In this exercise we search among 13 films that contain magnesium for one whose surface energy is 0.307 J/m² within 0.070 J/m². Each candidate is calculated in turn with r2SCAN in VASP.

The table below lists, for each candidate, the mean nearest-neighbour distance obtained in earlier calculations.

```
candidate        crystal structure    film  mean nearest-neighbour distance (Å)
MgZnCdO3(100)               P2_1/m  16.4 Å                                 2.10
MgSiN2(11-20)                 R-3m   5.7 Å                                 1.83
SrMgSe2(110)                P4/mmm   8.9 Å                                 2.81
Mg4ZnO5(100)                  C2/m   8.6 Å                                 1.96
MgScGaO4(11-20)                R3m   6.6 Å                                 1.93
MgS(11-20)                wurtzite  10.1 Å                                 2.40
MgZn2CdS4(010)                  Cm   5.9 Å                                 2.33
MgSe(11-20)               wurtzite   8.4 Å                                 2.51
MgCd2C3N6(010)                C2/m   5.2 Å                                 1.46
MgTiO3(001)                   C2/m   6.4 Å                                 1.91
MgCd2Te2Se(010)                 Cm  11.2 Å                                 2.65
MgGeN2(11-20)                  R3m   9.6 Å                                 1.85
MgInBr3(001)                  Pnma  15.1 Å                                 2.74
```

For films that contain magnesium, earlier results indicate that mean nearest-neighbour distance and surface energy mostly run against each other. A larger mean nearest-neighbour distance tends to mean a smaller value of surface energy, and we let this steer the search.

Beginning with MgZn2CdS4(010), we find 0.523 J/m². The value lies above the target, so the next candidate should have a larger mean nearest-neighbour distance. We take MgS(11-20), with 2.40 Å, and obtain 0.652 J/m². Contrary to our rule of thumb, MgS(11-20) takes us further from the target. Clearly the mean nearest-neighbour distance does not decide everything, and the search goes on. We are above the target and therefore move to a larger mean nearest-neighbour distance. For MgSe(11-20), at 2.51 Å, we find 0.505 J/m². Joining the last two results by a straight line, we expect the target near a mean nearest-neighbour distance of 2.66 Å. The closest remaining candidate is MgCd2Te2Se(010), at 2.65 Å, which yields 0.329 J/m². This crystal is therefore the one we were looking for.